At which strain along [001] under uniaxial stress does the volume per atom of GaSbTeSe2 (Cm) come to 25.40 Å³, within 0.01 Å³? We run PBE+D3(BJ) calculations in GPAW 26.7.0 to find out. We restrict the search to 0, +1.2, +2.4 and +3.6 %, since the setup allows runs at these settings only.

Our first run uses 0 % and returns 25.33 Å³.

The current value is too low, and stretching a crystal usually gives it more volume. The next run therefore uses +2.4 % and returns 25.47 Å³.

A straight line through the last two runs reaches the target at about +1.2 %. The nearest available setting is +1.2 %, and it gives 25.40 Å³.

The value is close enough to 25.40 Å³, so no further runs follow.